## Finding the biaxial strain in the (001) plane that gives VAg3O4 (C2/c) a target density

Using PBEsol in SIESTA 5.4.2, the biaxial strain in the (001) plane was adjusted from run to run to bring the density of VAg3O4 (C2/c) to 6.68 g/cm³, within 0.01 g/cm³. The available settings are limited to -2.25, -1.5, -0.75 and 0 %.

Starting at 0 %, the value obtained is 6.56 g/cm³. The current value is too low, and stretching a crystal usually lowers its density. The search therefore continued with -1.5 %, which produced 6.64 g/cm³. A straight line through the last two runs reaches the target at about -2.25 %. The nearest available setting is -2.25 %, which gives 6.68 g/cm³. As this is close enough to the target of 6.68 g/cm³, no further runs were needed.